The task in this exercise is to find the pressure that brings the lattice parameter a of TiC (rock salt) to 4.24 Å, to within 0.01 Å, using PBEsol as implemented in Quantum ESPRESSO 7.5. Calculations are available only at the following settings: 0, 3, 6 and 12 GPa.

At 0 GPa, the first result is 4.29 Å. Recall that pressure usually shortens the lattice parameters. The value so far being too high, the next run takes 3 GPa, and the result is 4.28 Å.

A straight line through the last two runs reaches the target at about 15.0 GPa. The nearest available setting is 12 GPa, which gives 4.23 Å. That value lies close enough to the target of 4.24 Å, and the search stops after three runs.